Problem: find the pressure for which the calculated density of YVSe2O2 (P-4m2) lies within 0.03 g/cm³ of 4.83 g/cm³. Method: PBE, in GPAW 26.7.0. Only the following settings are available for runs: 0, 1.5, 3 and 6 GPa.

A first calculation at 0 GPa yields 4.47 g/cm³. The value so far is too low. Since pressure raises the density, the next setting should be 1.5 GPa. The run at 1.5 GPa gives 4.68 g/cm³.

Drawing a straight line through the last two results, we expect the target near 2.6 GPa. We run at 3 GPa, the closest setting available, and obtain 4.84 g/cm³. This is within the tolerance, so 3 GPa is our answer, with a value of 4.84 g/cm³ after three runs.